### Screening crystals of space group Pnma that contain oxygen for a target minimum direct gap

The search covered 8 crystals of space group Pnma that contain oxygen, and the aim was a minimum direct gap of 2.505 eV, within 0.100 eV. The minimum direct gap was obtained for each candidate in turn with r2SCAN+rVV10 in VASP 6.6.1.

For every candidate, the mean atomic mass had been known beforehand. The values are given below.

```
candidate,mean atomic mass (u)
YGaO3,41
HgO,108
ZrO2,41
GaInO3,47
AlGaO3,29
MoO3,36
BiIO,117
ScGaO3,33
```

Among crystals of space group Pnma that contain oxygen, a higher mean atomic mass had mostly gone with a smaller minimum direct gap in earlier results. The choice of candidates followed this trend. The first crystal calculated was YGaO3. Its minimum direct gap came out at 4.804 eV. The result exceeded the target, and a candidate with a higher mean atomic mass was chosen, HgO at 108 u. This gave 1.742 eV. The result fell short of the target, and a candidate with a lower mean atomic mass was chosen, GaInO3 at 47 u. This gave 2.516 eV. The crystal examined last was accordingly the one being looked for.